## Search over pressure for a target volume per atom of H2C7S6 (P-1)

This search looks for the pressure that gives H2C7S6 (P-1) a volume per atom of 12.54 Å³ ± 0.10 Å³. The runs are made with r2SCAN+D3(BJ)-ATM in the unnamed code. The available settings are limited to 0, 2, 4 and 6 GPa.

The first run is at 0 GPa and gives 15.34 Å³.

So far the value is too high. It is known that pressure lowers the volume per atom. This points to 4 GPa as the next setting. The result is 12.88 Å³.

The value moved the right way but is still short of the target. Going on to 6 GPa gives 12.29 Å³.

The settings 4 GPa and 6 GPa are neighbours. The target 12.54 Å³ lies between their results. Neither result is within the tolerance. The closest is 6 GPa, with 12.29 Å³. A straight line between the two results reaches 12.54 Å³ at about 5.2 GPa.